At what share of B replaced by Ga does the volume per atom of BP (zinc blende) reach 11.6 Å³, within 0.5 Å³? Calculations with PET-OMat-S in UPET answer the question. Runs were possible at a fixed set of values, namely 0, 25, 50, 75 and 100 %.

The first run, at 75 %, gives 18.2 Å³. So far the value is too high. To learn which way to move, we also run at 100 %. That gives 20.9 Å³. Following a straight line through the last two points leads to about 14 %. The nearest setting on offer is 25 %, and it yields 13.8 Å³. A straight line through the last two runs reaches the target at about 2 %. The nearest available setting is 0 %, which gives 11.7 Å³. It lies within the tolerance of the target. No further run is needed.

Here are all the runs, in the order they were carried out.

```
share replaced (%)  volume per atom (Å³)
75                                  18.2
100                                 20.9
25                                  13.8
0                                   11.7
```